At what biaxial strain in the (001) plane does the in-plane stress of PtIrGe2 (Pmc2_1) reach 4.4 GPa within 0.5 GPa? Runs with PBEsol in GPAW settle this. Calculations are available only at -1.6, -0.8, +0.8 and +1.6 %, so the answer must be chosen from these settings.

A first calculation at −0.8 % yields −2.3 GPa. Because more stretching needs more tensile stress, a value that is too low calls for a move to +0.8 %. That setting gives 2.2 GPa.

The last two points, joined by a straight line, meet the target at roughly +1.58 %. The closest available setting is +1.6 %, with a result of 4.3 GPa. The result is within the tolerance, which ends the search after three runs.